### Adjustment of share of Ti replaced by Hf to set the longitudinal speed of sound of TiN (rock salt)

Question: at which share of Ti replaced by Hf does the longitudinal speed of sound of TiN (rock salt) reach 7.00 km/s, within 0.20 km/s? The answer is obtained from PET-OMAD-S calculations in UPET. Calculations are available only at 0, 25, 50, 75 and 100 %.

Run 1: 25 %, result 7.56 km/s. The result lies above the target. To find out which way the value moves, a run at 75 % is made, giving 6.12 km/s.

A straight line through the last two results puts the target near 44 %. At 50 %, the nearest setting available, the value is 6.94 km/s. This satisfies the tolerance for the target value 7.00 km/s, and the search ends after three runs.